### Finding a suitable maximum zone-centre phonon frequency without LO shift among crystals of space group P-4m2

The task is to find, among 15 crystals of space group P-4m2, a crystal whose maximum zone-centre phonon frequency without LO shift is 722 cm⁻¹, to within 20 cm⁻¹. Each candidate is calculated in turn with PBE in GPAW 26.7.0. Earlier calculations already give the volume per atom of each candidate, as listed in the table below.

| candidate | volume per atom (Å³) |
|---|---|
| PbC3 | 12.241 |
| HfGeO4 | 10.889 |
| Ge3C | 17.575 |
| AlGaBi2 | 33.304 |
| ZrGeO4 | 10.946 |
| AlBP2 | 16.065 |
| Zn2TeS | 24.519 |
| GeSnO4 | 11.126 |
| B2PN | 8.773 |
| MgZnO2 | 12.258 |
| Zn2TeSe | 26.380 |
| ZrHfO4 | 11.384 |
| SiGe2Sn | 25.699 |
| AlSbP2 | 25.314 |
| Mg4Te3S | 31.094 |

For crystals of space group P-4m2, a larger volume per atom has mostly gone together with a lower maximum zone-centre phonon frequency without LO shift in earlier results. We use this to decide which candidate to try.

The first candidate is Ge3C, with a maximum zone-centre phonon frequency without LO shift of 537 cm⁻¹.

As the value falls short of the target, a crystal with a smaller volume per atom is chosen next. This is HfGeO4, at 10.889 Å³, and the result is 717 cm⁻¹.

This crystal therefore meets the target, and the search stops after two runs.